## The effective electron mass of crystals that contain titanium and the search for a wanted value

The question here is which of 13 crystals that contain titanium has an effective electron mass of 0.271 mₑ, within 0.040 mₑ. The effective electron mass is calculated with PBE in VASP, for one candidate at a time. Earlier calculations provide the band gap for every candidate, as collected below.

```
candidate,structure,band gap (eV)
La2TiRuO6,R-3,0.9
Hf3Ti3N8,Imm2,0.8
TiSiC2,P-4m2,0.4
Sr3Ti2PbO9,P4/mmm,0.6
PbTiO3,R32,0.6
HfTiSn2O6,Fm-3m,1.8
TiTaGaO6,P4_2nm,1.8
Ba2SrTi3O9,Cmmm,1.8
TiO2,P3_121,3.3
Zr2HfTiO8,I-42m,3.4
TiSn2N4,I-42d,1.3
Mg2ZrTiO6,Amm2,3.0
HfTi2GeO8,Imm2,1.5
```

In earlier results for crystals that contain titanium, the band gap and the effective electron mass have mostly risen together, so that a larger band gap points to a larger effective electron mass. This serves as a guide for the search.

We begin with Hf3Ti3N8, for which the calculation gives 0.398 mₑ. The value is above the target, and the next candidate is therefore Sr3Ti2PbO9, whose band gap of 0.6 eV is smaller. Its result is 0.296 mₑ. That agrees with 0.271 mₑ within the tolerance, so this crystal is the one we were looking for.